Task: find the biaxial strain in the (001) plane at which the density of V3Al2N (P4_132) reaches 5.128 g/cm³, within 0.010 g/cm³. Each run calculates the density with PBEsol in VASP 6.6.1. Only the settings 0, +1, +2 and +3 % are available for runs.

A first run at 0 % yields 5.189 g/cm³.

The current value is too high. Since stretching a crystal usually lowers its density, the next run uses +1 %, which gives 5.122 g/cm³.

This meets the target 5.128 g/cm³ within the tolerance. The search ends here, after two runs.